We looked for the strain along the line at right angles to a shortest lattice vector under uniaxial stress at which the ionisation energy of GaTe (single layer) comes to 5.057 eV, allowing a tolerance of 0.010 eV. Each run used PBEsol+D3 in GPAW. Be aware that the structures were not relaxed with the same method. The relaxation was done earlier with PBEsol. Bear in mind that we can only look at 0, +1, +2 and +4 %, since those are the settings for which runs can be done here.

A first calculation at 0 % yields 4.998 eV.

The first run sat at one end of the available settings and its value came out too low. That leaves only the settings on one side, so the next run uses +1 %, which gives 5.055 eV.

That meets the target within the tolerance, which ends the search after two runs.